The aim is to find the share of Hf replaced by Ge at which the formation energy of HfSiO4 (P2_1) reaches -3.148 eV/atom, to within 0.040 eV/atom. This is answered with MACE-MPA-0 calculations in MACE. The set of permitted settings is limited to 0, 25, 50, 75 and 100 %, and any run must use one of these.

The search begins at 25 %, where the value is -2.992 eV/atom. This is above the target, and a single run does not show which way to move, so a second run is made at 75 %. It gives -2.580 eV/atom. Fitting a straight line to the last two results puts the target at roughly 6 %. The closest setting that can be used is 0 %, and it gives -3.174 eV/atom. The result is within tolerance, which concludes the search.

For reference, the runs are summarised below in the sequence in which they were made.

```json
[
  {"share replaced (%)": 25, "formation energy (eV/atom)": -2.992},
  {"share replaced (%)": 75, "formation energy (eV/atom)": -2.580},
  {"share replaced (%)": 0, "formation energy (eV/atom)": -3.174}
]
```